Using VASP at the LDA level, I search for the pressure that brings the maximum zone-centre phonon frequency without LO shift of SiO2 (P3_221) to 1134.3 cm⁻¹, with a tolerance of 0.6 cm⁻¹. The settings available to me were 0, 1.5, 3 and 4.5 GPa, and I have no results in between.

I start at 0 GPa and obtain 1144.5 cm⁻¹. My first result, obtained at one limit of the settings, exceeded the target. With only one direction left to explore, I ran 3 GPa next and obtained 1134.6 cm⁻¹. This is close enough to 1134.3 cm⁻¹ to meet the tolerance, and I stopped there.